LiCl (rock salt): determination of the share of Cl replaced by H that yields a specified density

For LiCl (rock salt), the share of Cl replaced by H was sought at which the density equals 1.049 g/cm³ to within 0.070 g/cm³, using UPET with PET-OMAD-S. No settings other than 0, 25, 50, 75 and 100 % are accessible in the calculations.

Starting at 25 % gave 1.866 g/cm³. Being above the target, this value calls for a second run to show which way to go. At 0 %, 2.168 g/cm³ was obtained.

From a straight line through the last two points, the target is expected at approximately 93 %, so the nearest available setting, 100 %, was used next, giving 0.846 g/cm³. A linear estimate from the last two results places the target near 85 %. The closest available setting is 75 %, which gave 1.215 g/cm³. Neither 75 % nor 100 % gives a result within the tolerance of the target, although 1.049 g/cm³ lies between the two. No further settings are available between them. The best result is 1.215 g/cm³, obtained with 75 %, and the target corresponds to about 86 % on a straight line between the two results.